Lattice parameter b of GeTe (single layer) as a function of share of Te replaced by Se

Target: a lattice parameter b of 4.2563 Å for GeTe (single layer), within 0.0070 Å. Setting: share of Te replaced by Se. Method: PET-OMAD-S in UPET. For this, the options are 0, 37.5, 50, 75 and 100 %, with nothing outside that list.

Run one is at 50 % and comes out at 4.2359 Å. That is below the target, and a single run does not show which way to move, so a second run is made at 100 %. It gives 4.1259 Å. The last two runs, joined by a straight line, suggest about 41 %. At 37.5 %, the nearest setting on offer, the result is 4.2532 Å. That falls within tolerance, which finishes the search in three runs.